Here we go through 12 crystals of three elements, calculating the maximum zone-centre phonon frequency without LO shift of one at a time with PET-OMat-S in UPET, until one reaches 379.6 cm⁻¹ within 20.0 cm⁻¹. The mean nearest-neighbour distance of each candidate is known from previous calculations and is given in the table.

| candidate | structure | mean nearest-neighbour distance (Å) |
|---|---|---|
| CoCu6Pt | P-6m2 | 2.5595 |
| In2AsP | P3m1 | 2.6103 |
| TaAlPt | half-Heusler | 2.6260 |
| Y2GeS4 | I-4m2 | 2.7132 |
| Mg2PtPb | P6_3/mmc | 2.7375 |
| Nb3Co2Mo | Fmm2 | 2.5552 |
| HfTaN2 | P-3m1 | 2.2614 |
| Al2CoCu | I4/mmm | 2.4903 |
| Ti3Ni4Si | Pm | 2.4361 |
| Al2TeC | R3m | 2.1558 |
| Mn3NiAs | P4/mmm | 2.3905 |
| Nb3WO8 | Pmmm | 2.0421 |

The choice is guided by a trend seen in earlier results for crystals of three elements: a larger mean nearest-neighbour distance mostly means a lower maximum zone-centre phonon frequency without LO shift.

We start with Al2CoCu, which gives 341.2 cm⁻¹. This is too low, so we go to a crystal with a smaller mean nearest-neighbour distance: Ti3Ni4Si, whose mean nearest-neighbour distance is 2.4361 Å. It gives 378.5 cm⁻¹. This is the crystal we were after, which ends the search after two runs.